The task is to find the thickness of a film with (110) faces at which the density of states near the Fermi level of AlCo (CsCl type) reaches 0.70 states/eV per atom, within 0.02 states/eV per atom. PBEsol calculations in GPAW provide the answer. A prior LDA relaxation fixes the structures used here. The available runs cover 5.9, 7.9, 9.9 and 11.9 Å and no settings in between.

The search begins at 11.9 Å, which gives 0.48 states/eV per atom.
Because the first run sits at an end of the range and falls short, the search continues on the one remaining side. Setting 7.9 Å follows and yields 0.69 states/eV per atom.
That meets the target of 0.70 states/eV per atom within the tolerance, and the search stops.